# Screening crystals of space group Imm2 that contain sulfur for a crystal with a given density

We want to find, among 10 crystals of space group Imm2 that contain sulfur, one whose density is 6.4 g/cm³ to within 0.1 g/cm³. Each candidate is calculated in turn with rev-vdW-DF2 in Quantum ESPRESSO. We already know the mean atomic mass of every candidate, as the table below shows.

\begin{tabular}{lr}
\hline
candidate & mean atomic mass (u) \\
\hline
NbW3S8 & 75.1 \\
W3MoS8 & 75.3 \\
WMo3Te2S6 & 76.6 \\
TaNb3S8 & 59.7 \\
As4TeSeS4 & 63.4 \\
WMoTe3S & 115.8 \\
WMo3S8 & 60.7 \\
SnS & 75.4 \\
TaMo3S8 & 60.4 \\
Mo2Se3S & 76.8 \\
\hline
\end{tabular}

In earlier results for crystals of space group Imm2 that contain sulfur, the mean atomic mass and the density mostly rise together, those with a higher mean atomic mass having a higher density. We follow this trend in choosing.

For SnS, the first candidate, the result is 5.1 g/cm³. Being below the target, this points to a higher mean atomic mass, so we try Mo2Se3S at 76.8 u. It yields 6.4 g/cm³. The result agrees with 6.4 g/cm³ within the tolerance, so this is the crystal that was sought.